At what pressure does the lattice parameter c of GeBi2Te2S2 (I-4m2) reach 11.3825 Å, to within 0.0300 Å? We answer this with calculations using PBEsol in the unnamed code. Only the settings 0, 2, 4, 6 and 8 GPa are open to calculation, so the search proceeds over this list alone.

Our first run is made at 0 GPa, and it gives 11.9099 Å. At this stage the value is too high. It is known that pressure usually shortens the lattice parameters, and so the setting 2 GPa should bring the value closer to the target. The run gives 11.7341 Å. If the last two results are joined by a straight line, the target falls at about 6.0 GPa. We calculate at 6 GPa, the available setting nearest to it, and get 11.4741 Å. Drawing a straight line through the last two results, we expect the target near 7.4 GPa. We therefore run at 8 GPa, the closest setting available, and obtain 11.3658 Å. That is close enough to 11.3825 Å to meet the tolerance, and the search is therefore finished.